Finding the share of Al replaced by Ga that gives AlAs (zinc blende) a chosen transverse speed of sound

We seek the share of Al replaced by Ga at which AlAs (zinc blende) has a transverse speed of sound of 3.01 km/s, to within 0.02 km/s. The answer comes from PBEsol calculations run in GPAW. The accessible settings are limited to 0, 25, 50, 75 and 100 %.

The search begins at 25 %, which yields 3.13 km/s. This value is too high. One run does not show which way to move, so a second run is made at 50 %. It gives 3.02 km/s. This lies within the tolerance of the target, and the search ends.